Candidates among films that contain carbon for a wanted ionisation energy

The target was an ionisation energy of 5.357 eV, within 0.100 eV. The candidates were 11 films that contain carbon. I calculated one at a time, with PBE in GPAW 26.7.0.

The table lists the mean nearest-neighbour distance of every candidate. These values come from earlier calculations.

| candidate | crystal structure | film | mean nearest-neighbour distance (Å) |
|---|---|---|---|
| Si3GeC2(100) | Imm2 | 9.7 Å | 1.96 |
| Li3LaSeC(11-20) | P3m1 | 10.1 Å | 2.32 |
| BaCd2TeC(11-20) | P3m1 | 4.4 Å | 2.51 |
| ZrSiC2(10-10) | P6_3mc | 5.9 Å | 1.95 |
| SiSnC2(11-20) | P6_3mc | 8.4 Å | 1.92 |
| Si5SnC6(10-10) | P31m | 4.8 Å | 1.83 |
| NbGaC2(10-10) | P6_3mc | 5.9 Å | 1.98 |
| Si3Ge4C(11-20) | P3m1 | 7.6 Å | 2.22 |
| Rb2PtC2(11-20) | P-3m1 | 11.0 Å | 2.10 |
| LiBC5(010) | Amm2 | 11.5 Å | 1.53 |
| MgC2(001) | I4/mmm | 5.6 Å | 1.58 |

For films that contain carbon, earlier results show a clear trend. A larger mean nearest-neighbour distance usually means a lower ionisation energy. So I picked candidates with that in mind. Li3LaSeC(11-20) came first, with a result of 2.914 eV. The value was too low, so the next candidate needed a smaller mean nearest-neighbour distance. Si5SnC6(10-10) has 1.83 Å. Its result was 5.349 eV. This one fits, so I stopped here.